**Searching crystals of space group Amm2 for a chosen formation energy**

Here the goal is a formation energy of -0.13 eV/atom, to within 0.01 eV/atom, and the candidates are 10 crystals of space group Amm2. Using MS-PBEl in VASP 6.6.1, we calculate them one at a time. Each candidate's mean atomic mass is known in advance, as the table shows:

\begin{tabular}{lr}
\hline
candidate & mean atomic mass (u) \\
\hline
W2Si3Ge & 87 \\
Zr5HfAl2N2 & 72 \\
In4Sb3As & 112 \\
Al4Sb3As & 69 \\
TiNbAl4 & 41 \\
Mo2Si3Ge & 58 \\
Ta2Si3Ge & 86 \\
TiTaAl4 & 56 \\
Ga4Sb3As & 90 \\
V2Si3Ge & 43 \\
\hline
\end{tabular}

The choice is guided by a pattern seen earlier in crystals of space group Amm2. Those whose mean atomic mass is higher mostly have a higher formation energy. The first candidate is Zr5HfAl2N2, with a formation energy of -0.98 eV/atom. The value lies below the target. A crystal with a higher mean atomic mass should help, so In4Sb3As (112 u) is next, giving -0.13 eV/atom. So this is the crystal we set out to find, and it took two runs to get there.